The question here is at which strain along [0001] under uniaxial stress the minimum direct gap of BiFeO3 (R3c) comes to 2.290 eV, to within 0.010 eV. Calculations with PBE+U in SIESTA 5.4.2 are used to find it. Before these calculations, the structures were relaxed with a different method, PBEsol. For this question, results are available only for -2, -1, 0, +1 and +2 %.

Our starting point is 0 %. There the result is 2.245 eV. We are too low so far, but one point alone does not show the direction. A run at +1 % gives 2.297 eV.

This value is close enough to the target, so the search is finished. By interpolation between the runs, the exact value 2.290 eV corresponds to about +0.87 %.